# A search of crystals with the rock-salt structure by longitudinal speed of sound

Which of 9 crystals with the rock-salt structure has a longitudinal speed of sound of 2.89 km/s, within 0.20 km/s? To find out, I calculated the longitudinal speed of sound for one candidate at a time. I used r2SCAN+rVV10 in VASP.

Earlier calculations give the volume per atom for every candidate. We collect them in the following table.

| candidate | volume per atom (Å³) |
|---|---|
| TiC | 10.1 |
| CsH | 31.3 |
| NaF | 11.8 |
| PbTe | 34.2 |
| SnSe | 26.7 |
| YBi | 31.2 |
| RbH | 26.4 |
| GeSe | 21.9 |
| ZrN | 12.0 |

Among crystals with the rock-salt structure, a larger volume per atom mostly goes with a lower longitudinal speed of sound. This is known from earlier results. It helps us choose the next candidate. The search begins with NaF. Its longitudinal speed of sound is 6.45 km/s. The last result is above the target. So I looked for a larger volume per atom. RbH has a volume per atom of 26.4 Å³ and gives 3.02 km/s. This crystal meets the target. No further candidates need to be checked.